For TiRu2W (P4/mmm), we look for the biaxial strain in the (001) plane at which the volume per atom comes to 14.240 Å³ within 0.030 Å³. All runs use r2SCAN and are done in VASP. Runs can be done at -4.5, -3, -1.5 and 0 %, but not at any setting in between or beyond.

We start at 0 % and get 14.596 Å³. The current result is too high. Given that stretching a crystal usually gives it more volume, the setting −3 % is the sensible next step, and it yields 14.237 Å³. That falls close enough to 14.240 Å³, and the search is done.